Exercise: screening crystals of space group P2_13 for a chosen lattice parameter a

Among 9 crystals of space group P2_13, which one has a lattice parameter a of 6.619 Å, within 0.060 Å? I find out with PBE calculations in CP2K 2026.2, one crystal at a time. The mean atomic mass of each candidate is already known and listed below.

| candidate | mean atomic mass (u) |
|---|---|
| OsSi | 109.16 |
| MoSeO | 63.64 |
| ZrTeO | 78.27 |
| ZrSeO | 62.06 |
| BaPtP | 121.13 |
| NiSi | 43.39 |
| ZrSO | 46.43 |
| FeSi | 41.97 |
| AlPt | 111.03 |

I choose the candidates using a trend from earlier results: among crystals of space group P2_13, the lattice parameter a is mostly larger where the mean atomic mass is higher.

For NiSi, the first candidate, I get a lattice parameter a of 4.515 Å.

Since the value is too low, I move to BaPtP, whose mean atomic mass is higher at 121.13 u. The result is 6.636 Å.

That fits 6.619 Å within the tolerance, and the search ends after two runs.